Question: at which biaxial strain in the (0001) plane does the density of HfSnS4 (P3m1) reach 5.45 g/cm³, within 0.02 g/cm³? Calculations with PBE+D3(BJ) in VASP answer it. Runs are possible only at -2, -1, 0, +1 and +2 %.

A run at 0 % opens the search with 5.29 g/cm³.

With the value too low, the search turns to -2 %, because stretching a crystal usually lowers its density. The run gives 5.46 g/cm³. The value falls within the tolerance. No further run is needed.